At which share of Hf replaced by Zr the shear modulus of HfC (rock salt) comes to 195 GPa, within 1 GPa, is settled here by calculations with r2SCAN in the unnamed plane-wave code. Within this work, runs are possible at 0, 25, 50, 75 and 100 % and at no other settings.

At 100 %, the first run yields 172 GPa. Because the opening run already used the outermost setting and came out too low, the search could move in one direction only. The next run used 75 %, with the result 178 GPa. The last two runs, joined by a straight line, place the target at about 4 %. At 0 %, the nearest setting to that, the result is 195 GPa. Here the tolerance is met, and the search stops after three runs in total.

In the table below, the runs described above appear in the order in which they were carried out.

```
share replaced (%)  shear modulus (GPa)
100                                 172
75                                  178
0                                   195
```